Which of 12 crystals that contain gallium had a formation energy of −0.31 eV/atom, within 0.04 eV/atom? We calculated one candidate after another with r2SCAN in VASP.

The mean atomic mass was already known for each candidate and is listed below.

```
candidate          mean atomic mass (u)
Ga3P2N (P3m1)                     47.52
GaInN2 (Pmc2_1)                   53.14
YSc2GaN4 (R-3m)                   38.07
Ga3BP2N2 (P-4m2)                  38.74
GaIn3Tl4C6 (Pm)                   93.13
GaAgSe2 (P3m1)                    83.88
Al5GaSbAs3P2 (Cm)                 51.09
GaInBi2 (R-3m)                   150.63
YGa2N3 (P2_1/m)                   45.06
AlGa4InP6 (P3m1)                  50.54
Ga4As2PN (R3m)                    59.21
Ga2HgTe4 (I-42m)                 121.49
```

Earlier results for crystals that contain gallium showed that those with a higher mean atomic mass mostly had a higher formation energy, and this guided the choice. The formation energy of YGa2N3, the first candidate, was −0.78 eV/atom. This was too low, so the next candidate had a higher mean atomic mass: Ga4As2PN, at 59.21 u. It gave −0.29 eV/atom. This crystal was the one sought, which ended the search.